Matching a wanted density of states near the Fermi level in NaCu4S4 (P-3m1) by changing the share of S replaced by O

The question is at which share of S replaced by O the density of states near the Fermi level of NaCu4S4 (P-3m1) reaches 0.37 states/eV per atom, within 0.01 states/eV per atom. I answer it with WC calculations in ABINIT. The geometries are those relaxed with PBE, a separate step with another method. I can run the calculations at 0, 25, 50 and 75 % and at no other settings.

The first result, at 0 %, is 0.26 states/eV per atom.

A value below the target came from the very first run, which used an extreme setting. Only the settings on the opposite side are left, and 25 % is tried next, giving 0.29 states/eV per atom.

A straight line through the last two runs reaches the target at about 92 %. The nearest setting available is 75 %, and it gives 0.37 states/eV per atom.

This meets the target 0.37 states/eV per atom within the tolerance, so no further runs are needed.